For TaW4 (C2/m), which biaxial strain in the (001) plane gives an in-plane stress of 9.494 GPa? Within 1.000 GPa is close enough. Calculations with PET-OMat-S in UPET 0.3.1 will tell. Only a fixed set of settings is allowed: -2.4, -1.2, +1.2 and +2.4 %.

We start at −2.4 %. The result is −10.471 GPa. So far the value is too low. Since more stretching needs more tensile stress, the search moves to +1.2 %. The result is 4.886 GPa.

Fit a straight line to the last two points. It meets the target at about +2.3 %. So the next run is at +2.4 %, the nearest setting, and gives 9.885 GPa. The result falls within the tolerance. No further runs are needed.